The question to be answered is at which biaxial strain in the (11-20) plane the band gap of Mg3ZnO4 (P3m1) reaches 3.777 eV, within 0.010 eV. It is answered by calculations with mBJ in VASP 6.6.1. The geometries were taken from an earlier relaxation carried out with PBEsol. The settings at which a calculation may be performed are restricted to -3, -1.5, 0, +1.5 and +3 %.

A first run is made at 0 %, and a value of 3.959 eV is obtained. The value exceeds the target, but one run does not show which way to go. A further run at −3 % is made, and 3.970 eV is obtained. The change went the wrong way, and the search is turned around. At +1.5 %, a value of 3.862 eV is found. As the previous step was correct in direction but short of the target, the next run is made at +3 %, giving 3.778 eV. The target of 3.777 eV is thus met within the tolerance, and the search is complete after four runs.